Using PBEsol in the unnamed code, I vary the uniaxial strain along z until the volume per atom of W (bcc) is 15.70 Å³ to within 0.03 Å³. I can only run the calculations at -3, -2.5, -2, -1.5, -1, -0.5, 0, +0.5, +1, +1.5, +2, +2.5 and +3 %.

Run 1 at +2.5 %: 16.08 Å³. So far the result is too high. I know that stretching a crystal usually gives it more volume, so the next setting to try was +1 %. It gave 15.85 Å³. A straight line through the last two runs reaches the target at about +0.02 %. The nearest setting available is 0 %, which gives 15.69 Å³. This is within tolerance, so the search ends after three runs.